To find a crystal among 13 crystals that contain silicon whose formation energy equals −2.0539 eV/atom within 0.0800 eV/atom, we calculated the formation energy candidate by candidate using LDA in VASP 6.6.1.

The candidates and their volume per atom, taken from earlier calculations, are summarised in the following table.

| candidate | structure | volume per atom (Å³) |
|---|---|---|
| SiO2 | fluorite | 7.7 |
| Pd4Si3Ge | Pm | 14.6 |
| Ag2HgSiTe4 | I-42m | 29.8 |
| CoPdSi2 | Pmc2_1 | 12.7 |
| TiTa2Si6 | C222 | 14.0 |
| ZrSiGe2 | Amm2 | 19.9 |
| HfTaSi4 | Pmma | 15.1 |
| NiIrSi | half-Heusler | 13.6 |
| Sc4ZrHfSi2O14 | Cm | 12.6 |
| Co3NiSi8 | Pm-3m | 12.4 |
| Co2SiO4 | I-42m | 11.6 |
| CoNiSi4 | R-3m | 12.5 |
| ZnSiN2 | Ima2 | 11.6 |

For crystals that contain silicon, a larger volume per atom has mostly been found alongside a higher formation energy in earlier results, which informed the order in which candidates were examined.

The first candidate, ZrSiGe2, gives a formation energy of −0.1438 eV/atom.

As the value lies above the target, the search continued with Co2SiO4, which has a smaller volume per atom of 11.6 Å³ and gives −1.6907 eV/atom.

The value exceeds the target, and we therefore selected SiO2, whose volume per atom of 7.7 Å³ is smaller. Its calculation gives −2.0894 eV/atom.

This candidate is accordingly the crystal in question, which brought the search to an end.